Tuning the in-plane stress of CuSe2 (Pnnm) by biaxial strain in the (001) plane

The aim is to find the biaxial strain in the (001) plane at which CuSe2 (Pnnm) has an in-plane stress of -1.07 GPa to within 0.20 GPa. Each run is a PET-MAD-S 1.6 calculation in UPET 0.3.1. Runs are restricted to -1.6, -0.8, +0.8 and +1.6 %, with no intermediate settings possible.

Starting from +0.8 % gives 0.86 GPa. The search moves to -0.8 %, because the value is too high and more stretching needs more tensile stress. The result there is -0.98 GPa. The tolerance is met, and the search concludes.